Search over biaxial strain in the (0001) plane for a chosen density of HfSe2 (CdI2 type)

I want the biaxial strain in the (0001) plane at which HfSe2 (CdI2 type) has a density of 7.539 g/cm³, to within 0.030 g/cm³. The runs are rev-vdW-DF2 calculations in CP2K 2026.2. I can only run the calculations at -3, -1.5, 0, +1.5 and +3 %.

I start at −3 %, which gives 7.732 g/cm³. Stretching a crystal usually lowers its density. With the current value too high, that points me to −1.5 %, and the run there gives 7.547 g/cm³. This is close enough to 7.539 g/cm³, and the search ends.